Tuning the band gap of GeTe (R3m) by pressure

Goal: a band gap of 0.763 eV for GeTe (R3m), within 0.010 eV, set by pressure. All runs are HSE06 calculations in VASP 6.6.1. Geometries come from an earlier relaxation with PBE. Permitted settings for the runs are 0, 1, 2 and 4 GPa. Intermediate values are not available.

Starting at 0 GPa gives 0.832 eV. The first run already used a setting at the end of the range, and its value came out too high. That leaves only the settings on one side of it, so the next run uses 1 GPa. It gives 0.769 eV. This is close enough to 0.763 eV. The search is complete.